## Adjustment of strain along [100] under uniaxial stress to reach the required band gap of Zn2GeSnN4 (Pc)

This memo records a search for the strain along [100] under uniaxial stress at which Zn2GeSnN4 (Pc) has a band gap of 0.828 eV, within 0.010 eV, using PBEsol in VASP. The set of permitted settings is -2, -1, 0, +1 and +2 %. Runs outside this set are not possible.

Starting at 0 %, the calculation gives 0.779 eV.

This is below the target. One run does not show which direction to go, so a second run is made at -2 %. It gives 0.884 eV.

The last two runs, joined by a straight line, give an estimate of about -0.9 %. The next run is at -1 %, the nearest setting available, and gives 0.834 eV.

The target of 0.828 eV is met within tolerance, and the search stops here.